**Lattice parameter a of MgTi2O5 (Cmcm) as a function of pressure**

We determine, with PET-OMat-S in UPET, the pressure at which MgTi2O5 (Cmcm) attains a lattice parameter a of 3.7400 Å to within 0.0020 Å. Calculations are available only at 0, 3, 6 and 9 GPa.

The run at 9 GPa returns 3.7146 Å.

The value is too low. Since pressure usually shortens the lattice parameters, the next setting is 3 GPa, which gives 3.7403 Å.

This is within tolerance, and the search ends.

Interpolation between the runs places exactly 3.7400 Å at about 3.07 GPa.